# Locating the biaxial strain in the (001) plane at which Mg4TeSe3 (Cm) attains a prescribed density

We ask what biaxial strain in the (001) plane brings the density of Mg4TeSe3 (Cm) to 3.55 g/cm³, allowing a deviation of 0.01 g/cm³. The answer is sought through calculations with PBEsol in VASP 6.6.1. Runs are possible at no settings other than -3, -1.5, 0, +1.5 and +3 %, so the question can be answered only to within the spacing of this set.

Starting at 0 %, one obtains 3.45 g/cm³. It is known that stretching a crystal usually lowers its density. With the current value too low, this fixes the side on which the search must continue, and the run with −3 % returned 3.55 g/cm³. With this value inside the tolerance, the search comes to an end.